### Search over biaxial strain in the (001) plane for a target volume per atom of SiGeO4 (Cmmm)

Calculations with PET-OMat-S in UPET were used to find the biaxial strain in the (001) plane giving SiGeO4 (Cmmm) a volume per atom of 9.148 Å³, within 0.030 Å³. No runs were possible between or beyond the listed settings, which were -2, -1, 0, +1 and +2 %.

At 0 %, the first run gave 8.869 Å³.

With the value so far too low, the search moved to the side indicated by the physics, because stretching a crystal usually gives it more volume. The run at +2 % gave 9.133 Å³.

That met the target of 9.148 Å³ within the tolerance, so the search stopped.